The question was which of 9 crystals that contain calcium reaches a band gap of 3.7 eV within 0.1 eV, and we answered it by calculating one candidate at a time with HSE06@PBE in GPAW 26.7.0. All structures were relaxed with PBEsol before these calculations. The mean atomic mass, already known for every candidate, is listed below.

| candidate | structure | mean atomic mass (u) |
|---|---|---|
| Ca4Bi2O | I4/mmm | 85 |
| CaZr2PbO6 | P4/mmm | 53 |
| Ca2SnO4 | Pbam | 38 |
| Ca2GeSn3O6 | Cm | 50 |
| CaMgAsI | Pmm2 | 67 |
| Ca2IN | R-3m | 55 |
| CaLiAlF6 | P312 | 21 |
| Ca2LiReO6 | Fm-3m | 37 |
| Ca3PCl3 | Pm-3m | 37 |

For crystals that contain calcium, earlier results show a smaller band gap mostly where the mean atomic mass is higher, so this trend guides the search.

1. The first candidate is CaMgAsI, whose band gap comes out as 1.8 eV.
2. The result is under the target, so the next choice was Ca2GeSn3O6, with its lower mean atomic mass of 50 u. It gives 2.4 eV.
3. The value is below the target, and the next candidate therefore has a lower mean atomic mass. For Ca2SnO4, with 38 u, the result is 4.5 eV.

Taken together, the results so far and the rule guiding the search place the wanted crystal at a mean atomic mass between 38 u and 50 u, but none of the remaining untried candidates falls in that range. The closest result was that of Ca2SnO4, at 4.5 eV, so the search ends here after three runs without a match.